The aim was to find the biaxial strain in the (010) plane at which the mean nearest-neighbour distance of TaNb2CN2 (Imm2) reached 2.1861 Å, within 0.0008 Å. This was done with PET-OMat-S calculations in UPET. The calculations were restricted to the settings -2, -1, 0, +1 and +2 %, and no other values were accessible.

The first value obtained, at 0 %, was 2.1809 Å.

At this stage the result was too low. It is known that stretching a crystal usually moves its atoms apart, so the search moved to +2 %. There the value was 2.1857 Å. This met the target within the tolerance, which concluded the search.